Calculations with PBEsol in VASP 6.6.1 are used to locate the strain along [001] under uniaxial stress at which MgSe2O5 (C2/c) has a density of 4.117 g/cm³, within 0.006 g/cm³. Calculations are available only at -2.4, -1.2, 0, +1.2 and +2.4 %.

The search starts at +2.4 %, where the result is 4.055 g/cm³. It is known that stretching a crystal usually lowers its density. Given a result that is too low, the search continued with 0 %, which gave 4.114 g/cm³. The result is close enough to 4.117 g/cm³ to lie within the tolerance, so the search stops here.